Among 11 crystals that contain germanium, one with a volume per atom of 11.796 Å³ to within 0.400 Å³ is sought. Each candidate in turn is calculated with SevenNet-0 in SevenNet.

The following table gives the known mean atomic mass of every candidate.

| candidate | structure | mean atomic mass (u) |
|---|---|---|
| GeSn2Te2Se | P3m1 | 107 |
| HfGe | rock salt | 126 |
| Ni6Si5Ge | Pm | 47 |
| W2Si3Ge | Amm2 | 87 |
| Ni2Ge | P6_3/mmc | 63 |
| ZrSi5Ge2C4 | P3m1 | 35 |
| Ni3Pt2Si3Ge2 | P3m1 | 80 |
| Zr2Fe3Ge | P6_3/mmc | 70 |
| Si2GeSn3O12 | P2 | 38 |
| GeCO4 | P2 | 25 |
| ZrTiGeO6 | P3m1 | 34 |

Since earlier results for crystals that contain germanium mostly pair a higher mean atomic mass with a larger volume per atom, the candidates are chosen accordingly.

1. For Ni3Pt2Si3Ge2, the first candidate, the calculated volume per atom is 15.324 Å³.
2. The result is too high. The next candidate therefore has a lower mean atomic mass: Ni2Ge, at 63 u, which gives 11.853 Å³.

This crystal meets the target, and the search ends after two runs.